At which strain along [0001] under uniaxial stress does the volume per atom of Si5Ge4C (R3m) come to 18.94 Å³, within 0.03 Å³? Calculations with r2SCAN in VASP are used to answer this. Only the settings -2, -1, 0, +1 and +2 % were available for the runs.

Starting at 0 %, the calculation gives 19.07 Å³. It is known that stretching a crystal usually gives it more volume. With the current value too high, this points to -2 %, and the result there is 18.83 Å³. From a linear estimate through the last two runs, the target lies near -1.1 %, so the next run is at -1 %, the closest setting available. It gives 18.95 Å³. That result lies close enough to 18.94 Å³, so no further run is needed.